We search for the pressure at which the mean nearest-neighbour distance of AlBN2 (P-6m2) equals 1.6503 Å within 0.0006 Å, using PET-MAD-S 1.6+D3(BJ) in UPET. Runs can only be done at 0, 1.5, 3 and 4.5 GPa. Nothing in between is available.

A first run at 0 GPa gives a value of 1.6522 Å.
The value so far is too high. Since pressure usually brings the atoms closer together, the next run moves to 3 GPa, which gives 1.6463 Å.
Joining the last two results by a straight line gives about 1.0 GPa for the target. At 1.5 GPa, the nearest setting, the result is 1.6492 Å.
Between the neighbouring settings 0 GPa and 1.5 GPa the result passes 1.6503 Å, yet neither lands within the tolerance. 1.5 GPa is nearer, at 1.6492 Å. By straight-line interpolation, the target would be reached at about 0.9 GPa.